This record addresses the following question: at which biaxial strain in the (001) plane does the in-plane stress of SnPbTe2 (Pmma) reach 0.3 GPa, within 0.1 GPa? The answer is determined by calculations with PBEsol in Quantum ESPRESSO 7.5. The search is restricted to the computed settings, namely -1, -0.5, +0.5 and +1 %.

The search begins at -0.5 %, where the result is -0.3 GPa. As more stretching needs more tensile stress, and the value obtained so far was too low, the search continued with +1 %. The result was 0.6 GPa.

A linear estimate from the last two results places the target near +0.50 %. The closest setting, +0.5 %, gives 0.3 GPa. With this result the target of 0.3 GPa is met within the tolerance, and the search ends.

All of the runs described in this section appear in the table below, ordered as they were performed.

\begin{tabular}{lr}
\hline
strain (\%) & in-plane stress (GPa) \\
\hline
-0.5 & -0.3 \\
1 & 0.6 \\
0.5 & 0.3 \\
\hline
\end{tabular}